Finding the biaxial strain in its plane that gives Hf3TiS8 (single layer) a desired minimum direct gap

At which biaxial strain in its plane does the minimum direct gap of Hf3TiS8 (single layer) come to 0.64 eV, within 0.02 eV? We settle this by calculations with PBEsol in GPAW. Calculations are available only at the following settings: -2, -1, 0, +1 and +2 %.

The search opens with a run at 0 %, which gives 0.56 eV. Since the result is too low and one point says nothing about the trend, we add a run at -2 %. It gives 0.36 eV. The last two runs, joined by a straight line, suggest about +0.8 %. We therefore try +1 %, the nearest available setting, which gives 0.64 eV. This is within the tolerance, so the search ends here after three runs.

The following table gathers the runs described in this section, arranged in the order in which they were performed.

```
strain (%),minimum direct gap (eV)
0,0.56
-2,0.36
1,0.64
```